**Pb2TeSe (R-3m): the pressure required for a given lattice parameter a**

The pressure at which the lattice parameter a of Pb2TeSe (R-3m) reaches 4.4617 Å, within 0.0030 Å, was determined by calculations with AM05 in SIESTA 5.4.2. Only 0, 0.5, 1 and 2 GPa are available as settings for these runs.

A value of 4.4468 Å was obtained from the first run, at 1 GPa.

The run so far gave a value that is too low, and pressure usually shortens the lattice parameters. This points towards 0.5 GPa, which was run next and gave 4.4614 Å.

The tolerance is met by this value, so the search was concluded.